Our task is to find the biaxial strain in the (001) plane that brings the strain normal to the plane of Ta2SbAsO8 (P1) to 0.54 %, within 0.09 %. Each trial is a calculation with PET-OMat-S, run in UPET 0.3.1. The available settings are limited to -1.5, -0.75, +0.75 and +1.5 %. Other settings cannot be computed.

The search begins at +1.5 %, and this run gives -0.88 %. Here the result is too low. Since a crystal that is stretched in a plane usually gets thinner across it, we can tell where to look rather than guess. The next run uses +0.75 %, and it yields -0.43 %. A linear estimate from the last two runs puts the target at about -0.87 %. The closest setting we can use is -0.75 %, and it gives 0.48 %. This is within the tolerance of the target, so the search ends after three runs.